Search over pressure for a set volume per atom of In3Au3Sb2N2 (P4mm)

The question is which pressure brings the volume per atom of In3Au3Sb2N2 (P4mm) to 19.573 Å³, within 0.030 Å³. Calculations with PBEsol in VASP answer it. Runs are possible only at 0, 0.5, 1 and 2 GPa.

Run one is at 0 GPa. It gives 20.127 Å³. So far the result is too high. Since pressure lowers the volume per atom, the next setting is 1 GPa. It gave 19.826 Å³.

A straight line through the last two runs reaches the target near 1.84 GPa. The nearest available setting is 2 GPa. It gives 19.559 Å³. This is within the tolerance. The search ends.

For reference, each run from the steps above is listed here in sequence.

| pressure (GPa) | volume per atom (Å³) |
|---|---|
| 0 | 20.127 |
| 1 | 19.826 |
| 2 | 19.559 |